## Selecting from crystals of space group I4/mcm that contain oxygen by lattice parameter a

The aim is to find which of 12 crystals of space group I4/mcm that contain oxygen has a lattice parameter a of 5.230 Å, within 0.020 Å. The lattice parameter a is calculated for one candidate at a time with PET-OMat-S in UPET 0.3.1. For each candidate, the mean atomic mass is available in advance:

| candidate | mean atomic mass (u) |
|---|---|
| SrTaNO2 | 62.9 |
| BaZrO3 | 55.3 |
| ScInO3 | 41.6 |
| SrNbO3 | 45.7 |
| SrSnO3 | 50.9 |
| MnZnO3 | 33.7 |
| SrRuO3 | 47.3 |
| CaMnO3 | 28.6 |
| ScGaO3 | 32.5 |
| MnCdO3 | 43.1 |
| ScAlO3 | 24.0 |
| SrHfO3 | 62.8 |

The choice is guided by earlier results for crystals of space group I4/mcm that contain oxygen: a larger lattice parameter a is mostly found where the mean atomic mass is higher. The search starts with SrHfO3, which gives 5.778 Å. Since the value is above the target, a crystal with a lower mean atomic mass is chosen next. This is MnZnO3 (33.7 u), which gives 5.230 Å. This is within the tolerance. The search ends after two runs with this crystal.